The question taken up next concerns MgCdC12 (P6/mmm): which pressure gives it a lattice parameter c of 8.466 Å, to within 0.060 Å? It is settled by calculations with PBEsol in VASP. Calculations are available at 5, 10, 15 and 20 GPa and at no other settings.

The first run, at 5 GPa, gives 9.302 Å. With the current result too high, the next step follows from the fact that pressure usually shortens the lattice parameters. That step is 10 GPa, and its value is 8.848 Å. Drawing a straight line through the two latest points, one expects the target at roughly 14.2 GPa. At 15 GPa, the nearest setting available, the calculation gives 8.499 Å. With this result inside the tolerance, the search stops here, having taken three runs.